## A crystal with a set mean nearest-neighbour distance among crystals that contain boron

Which of 15 crystals that contain boron has a mean nearest-neighbour distance of 2.1872 Å, within 0.0200 Å? Mean nearest-neighbour distance is calculated one candidate at a time with PBEsol in VASP. The candidates, with mean atomic mass as already known:

```
candidate             mean atomic mass (u)
CoNi3B4 (Pm)                          34.8
La2Pt3Ru3B4 (P6/mmm)                 100.8
HfCoB (P-62m)                         82.7
In3BAs4 (R3m)                         81.9
HfTiB2 (Pmc2_1)                       62.0
GaIn2BN4 (Pm)                         45.8
Ga3B2SbAs3N3 (P31m)                   51.6
YSc2BN4 (I-4m2)                       30.7
Hg3Ge3B2C2 (P-6m2)                    86.5
Ga4B2As3N3 (Cm)                       47.3
Nb4BP2N (P-3m1)                       57.3
B4AsN3 (Pmm2)                         20.0
B3SbP2 (Imm2)                         36.0
CeBC (I4mm)                           54.3
YScBN3 (P3m1)                         31.1
```

For crystals that contain boron, earlier results link a higher mean atomic mass mostly to a larger mean nearest-neighbour distance, which guides the next choice.

First candidate: GaIn2BN4, mean nearest-neighbour distance 1.8072 Å.

The result is too low, so Hg3Ge3B2C2 follows, its mean atomic mass higher at 86.5 u. Result 2.1892 Å.

This is the crystal sought, found after two runs.